# Finding a crystal with a chosen effective hole mass among crystals of three elements

The question is which of 10 crystals of three elements has an effective hole mass of 1.87 mₑ, within 0.06 mₑ. I calculate the effective hole mass for one candidate at a time with PBEsol in VASP 6.6.1. Before starting, I collect the known band gap of each candidate from earlier calculations in a table.

```
candidate	band gap (eV)
NaLiSe2 (P6_3/mmc)	0.312
Sr2CaSe3 (P-3m1)	1.952
ZrHfO4 (Cmmm)	3.614
PbTiO3 (P4mm)	1.649
YAlN2 (Pm)	0.938
MgPbSe2 (P6_3mc)	1.182
Ta2ZnO6 (P4_2/mnm)	2.804
AuIrS2 (R-3m)	0.949
Ga3AlAs4 (R3m)	0.637
Li2CdCl4 (spinel)	3.588
```

I guide the choice by a trend seen in earlier results for crystals of three elements: those with a larger band gap mostly have a larger effective hole mass.

I start with NaLiSe2. Its effective hole mass comes out as 0.65 mₑ. Since the result falls short of the target, I choose Ta2ZnO6, with a larger band gap of 2.804 eV. It yields 1.88 mₑ. The result is close enough to 1.87 mₑ, so this crystal is my answer.